To find the biaxial strain in the (110) plane at which the density of NaInO (P4/mmm) comes to 5.158 g/cm³ (within 0.009 g/cm³), I did a series of PET-MAD-S 1.6 calculations with UPET. The setup allows runs at 0, +0.75, +1.5 and +2.25 %, but not at any other setting.

The first run, at 0 %, gave 5.216 g/cm³. With the current value too high, and given that stretching a crystal usually lowers its density, the sensible next step was +0.75 %. It produced 5.157 g/cm³. With that, the target of 5.158 g/cm³ is met within the tolerance, and the search is done. Exactly 5.158 g/cm³ should lie at about +0.737 %, interpolating between the runs.